The target is an effective hole mass of 0.515 mₑ for W2SeS3 (Cm), with a tolerance of 0.005 mₑ. We vary the pressure and calculate each setting with GFN1-xTB in tblite 0.8.0. Keep in mind that calculations can be run only at 0, 1, 2, 3 and 4 GPa, so the answer has to be one of these settings.

Our starting point is 0 GPa, which gives 0.635 mₑ.
Because the first run already sat at the end of the range and came out too high, every remaining setting lies on one side of it. We therefore continued with 2 GPa and obtained 0.558 mₑ.
Drawing a straight line through the last two results, we expect the target at about 3.1 GPa. The nearest setting we can use is 3 GPa, and it gives 0.530 mₑ.
A linear estimate from the last two runs puts the target near 3.5 GPa. We run at 4 GPa, the closest setting available, and get 0.506 mₑ.
No setting reaches the target of 0.515 mₑ within the tolerance. The neighbouring settings 3 GPa and 4 GPa give results on either side of it, but neither is close enough. The closest is 4 GPa, with 0.506 mₑ. A straight line between the two results reaches the target at about 3.6 GPa.